So we have 10 crystals that contain bismuth to pick from. Target formation energy: -1.101 eV/atom, tolerance 0.080 eV/atom. Calculations are PBE in Quantum ESPRESSO, one crystal at a time.

The table below shows the volume per atom for each candidate. We have these from earlier calculations.

```
candidate      structure  volume per atom (Å³)
LiBiO2              R-3m                13.792
TiBiO3               R3m                12.914
KNaBi2O6              R3                16.623
BiSbTe3             Immm                33.246
Na2Sr6BiSbO12        R-3                15.410
BaSrCrBiSe6        F-43m                29.125
InFe2BiO6             R3                12.177
Li2NbBiO6            R-3                11.596
TlBiSeS             C2/m                29.200
Cd2BiPTe6           P31m                31.680
```

We look at earlier results for crystals that contain bismuth. Those with a larger volume per atom mostly show a higher formation energy. So we choose with that in mind.

Start with TiBiO3. It comes out at -1.976 eV/atom.

That's below the target. We go for a larger volume per atom: BaSrCrBiSe6, with 29.125 Å³. Result: -0.764 eV/atom.

Too high. So next we want a smaller volume per atom. That's KNaBi2O6, at 16.623 Å³. It gives -1.148 eV/atom.

So this is the crystal we were looking for.